## Search among crystals of two elements for a set minimum direct gap

There are 10 crystals of two elements. We need one with a minimum direct gap of 6.8 eV within 0.1 eV. Each candidate is run separately with PBEsol0 in PySCF 2.15.1. Before these calculations, the structures were relaxed with rev-vdW-DF2. Known mean atomic mass for all candidates:

| candidate | structure | mean atomic mass (u) |
|---|---|---|
| MoS2 | P6_3/mmc | 53.4 |
| HfS2 | P6_3/mmc | 80.9 |
| WTe2 | P6_3/mmc | 146.3 |
| GaN | zinc blende | 41.9 |
| MoTe2 | P6_3/mmc | 117.0 |
| Si3H | P-3m1 | 21.3 |
| BN | R3m | 12.4 |
| MoSe2 | P6_3/mmc | 84.6 |
| SnO | Pmn2_1 | 67.4 |
| WSe2 | P6_3/mmc | 113.9 |

For crystals of two elements, earlier results show a trend: those with a higher mean atomic mass mostly have a smaller minimum direct gap. The search uses this.

Start: GaN, with a minimum direct gap of 3.3 eV. Too low. Next is a crystal with a lower mean atomic mass: BN, at 12.4 u. It gives 6.7 eV. That matches the target of 6.8 eV. This is the crystal sought.